### Longitudinal speed of sound as a selection criterion for crystals of two elements

Which of 10 crystals of two elements has a longitudinal speed of sound of 4.8 km/s, within 0.2 km/s? The longitudinal speed of sound is calculated with PBE in SIESTA 5.4.2, one candidate at a time. Earlier calculations give the following values of volume per atom for the candidates.

| candidate | structure | volume per atom (Å³) |
|---|---|---|
| Li3In | Fm-3m | 18.477 |
| Al3Cu | P-3m1 | 15.149 |
| VZn3 | Cu3Au type | 13.857 |
| TiC | rock salt | 10.212 |
| MgAu | CsCl type | 18.087 |
| Li3As | P6_3/mmc | 16.333 |
| SnTe | rock salt | 33.213 |
| ScN | zinc blende | 14.642 |
| PtSb2 | Pa-3 | 23.751 |
| LuH2 | fluorite | 10.495 |

For crystals of two elements, earlier results suggest that a larger volume per atom usually comes with a lower longitudinal speed of sound, so the choice follows that trend.

The calculation for MgAu, the first candidate, gives a longitudinal speed of sound of 3.6 km/s. Since the value falls short of the target, we turn to a crystal with a smaller volume per atom, ScN (14.642 Å³). Its result is 7.9 km/s. A linear estimate places the target near a volume per atom of 17.126 Å³. The next candidate is Li3As (16.333 Å³), the closest of those remaining, with a result of 5.7 km/s. The search ends here without a result. According to the results so far and the rule that guided the search, the volume per atom of the wanted crystal should lie in the interval from 16.333 Å³ to 18.087 Å³. No untried candidate has a volume per atom in that interval. The closest value, 5.7 km/s, belongs to Li3As.